The question is at what pressure the lattice parameter c of Al2GaInN4 (P4/mmm) reaches 8.4787 Å, to within 0.0050 Å. It is answered by calculations with PBEsol in VASP 6.6.1. We can run at 0, 2, 4 and 8 GPa and at no other settings.

At 0 GPa the calculation returns 8.5317 Å.

Because pressure usually shortens the lattice parameters, and the current value is too high, 4 GPa is the setting to try next. It gives 8.4808 Å. Inside the tolerance, so no further runs are needed. Two runs in all.